The question here is which pressure brings the mean nearest-neighbour distance of AlB5P6 (Amm2) to 1.878 Å, within 0.001 Å. We answer it with PBE+D3(BJ) calculations in the unnamed code. Results can be obtained for 0, 1, 2 and 4 GPa and nothing in between.

To begin with, a run at 4 GPa gives 1.868 Å. With the current value too low, we can use a simple physical fact. Pressure usually brings the atoms closer together. Following this, the search moves to 1 GPa and obtains 1.878 Å. That is close enough, and the search ends.